The aim here is to find the strain along [100] under uniaxial stress at which the minimum direct gap of Al2GaN3 (Immm) equals 4.03 eV to within 0.01 eV. The calculations use HSE06@PBE as implemented in GPAW. Before these calculations, all structures were relaxed with PBEsol. Calculations are available only at -0.8, 0, +0.8 and +1.6 %.

At 0 %, the starting point, the value is 4.16 eV.

The value exceeds the target, but one run alone does not reveal the direction to go. A second run at +1.6 % gives 4.03 eV. With this result inside the tolerance, the search is complete.